### Setting the mean nearest-neighbour distance of CdTe (zinc blende) by varying the strain along [110] under uniaxial stress

The question is which strain along [110] under uniaxial stress gives CdTe (zinc blende) a mean nearest-neighbour distance of 2.800 Å, with a tolerance of 0.001 Å. Bond-order calculations in LAMMPS 22 Jul 2025 settle it. Runs are restricted to -2.4, -1.2, 0, +1.2 and +2.4 %, and the search is confined to these settings.

The first run, at 0 %, gives 2.808 Å. It is known that stretching a crystal usually moves its atoms apart. Because the current value is too high, the next run used -2.4 % and obtained 2.792 Å.

A straight line through the last two runs reaches the target at about -1.2 %. The nearest available setting, -1.2 %, gives 2.800 Å. Since the result is within the tolerance, the search ends.